We search 13 crystals that contain lithium for an effective hole mass of 0.422 mₑ, within 0.080 mₑ, calculating one candidate after another with PBEsol as implemented in VASP 6.6.1.

From earlier calculations, we have the following values of band gap for the candidates.

```
candidate      structure  band gap (eV)
NaLi4F5           I4/mmm          7.838
Li8Se3S            Pm-3m          2.805
Li2AlGaTeSe3          P1          2.115
LiInS2              P3m1          0.641
CsLiPb2Br6        P4/mmm          1.500
K3LiI4             Pm-3m          3.408
Li2S               Pn-3m          2.797
Li3NbS4            P-43m          2.795
Li4SnO4             Cmcm          2.717
NaSrLiGeS4           I-4          2.362
LiPF4              P-43m          3.281
NaLiY2Se4           C2/m          1.600
NaLiHf4Bi2O12         Pm          3.443
```

Looking at earlier results for crystals that contain lithium, a larger band gap usually comes with a larger effective hole mass. The search makes use of this.

We begin with Li8Se3S, whose effective hole mass comes out as 0.587 mₑ. Since the result is above the target, the next candidate should have a smaller band gap. We pick Li4SnO4 (2.717 eV), which gives 1.457 mₑ. The outcome for Li4SnO4 runs against the rule of thumb, so the band gap cannot be all that matters. We proceed with the remaining candidates. With the result above the target, we try CsLiPb2Br6, whose band gap of 1.500 eV is smaller. Its result is 0.152 mₑ. From a linear estimate based on the last two results, the target lies at a band gap of about 1.752 eV. Among those left, NaLiY2Se4 is nearest (1.600 eV) and gives 0.420 mₑ. That makes it the crystal the search was after, and it ends after four runs.